Calculations with ABINIT at the PBEsol level are used to find the share of Al replaced by In at which Al3GaO6 (R3) has a density of 6.596 g/cm³ ± 0.100 g/cm³. The permitted settings are 0, 33.3, 66.7 and 100 %. No other values can be requested.

A first calculation at 33.3 % gives 5.671 g/cm³. Since the result falls short of the target and one run cannot show the trend, 100 % is tried next. Result: 7.101 g/cm³. The last two runs, joined by a straight line, give an estimate of 76 %. At 66.7 %, the nearest setting available, the result is 6.604 g/cm³. The result matches 6.596 g/cm³ within the tolerance. The search ends after three runs.